We looked for the strain along [001] under uniaxial stress that brings the volume per atom of Cu3AsS4 (P-43m) to 18.69 Å³ (tolerance 0.01 Å³), calculating with MS-B86bl in VASP. Calculations can only be run at the following settings: 0, +1, +2 and +3 %.

Starting at 0 %, we obtain 18.54 Å³. The current value is too low. As stretching a crystal usually gives it more volume, +2 % is the sensible next step, and it gives 18.64 Å³.

From the last two runs, a linear estimate gives roughly +3.0 %. The run at +3 %, the closest available, yields 18.69 Å³. That meets the tolerance, and the search finishes after three runs.